This search looks for the strain along [100] under uniaxial stress that gives LaCuSeO (P4/nmm) a uniaxial stress of -2.5 GPa, within 0.2 GPa. All runs use MACE-MPA-0+D3(BJ) in MACE 0.3.16. Only a fixed set of settings is available for runs, namely -2, -1, +1 and +2 %.

The first result, at +2 %, is 2.2 GPa.

The value so far is too high. Since more stretching needs more tensile stress, the next setting to try is -1 %, and it gives -1.2 GPa.

From a straight line through the last two points, the target should be at roughly -2.1 %. At -2 %, the nearest setting, we get -2.5 GPa.

That lands within the tolerance, so we are done after three runs.